We want the pressure at which InCu3Ag2Sn2 (Pm) has a lattice parameter b of 4.1926 Å, give or take 0.0030 Å. I used r2SCAN in VASP to find it. I can only run it at 0, 1.5, 3 and 4.5 GPa.

The first run, at 3 GPa, gives 4.1514 Å. Right now the value is too low. Since pressure usually shortens the lattice parameters, I moved to 0 GPa. The value there is 4.1924 Å. This one is within the tolerance. The search is finished.